## Locating the share of Cl replaced by Br at which LiCl (rock salt) attains a given band gap

The aim here is to find the share of Cl replaced by Br for which LiCl (rock salt) has a band gap of 5.94 eV, within 0.07 eV, using PBEsol calculations in FLEUR MaX-R8.1. Runs are limited to 0, 25, 50, 75 and 100 %, and no intermediate settings are available.

We begin at 50 %, which gives 5.54 eV.

This is too low, and a single run does not show which way to go, so a second run is made at 25 %. It gives 5.93 eV.

This agrees with the target of 5.94 eV within the tolerance, and the search ends after two runs.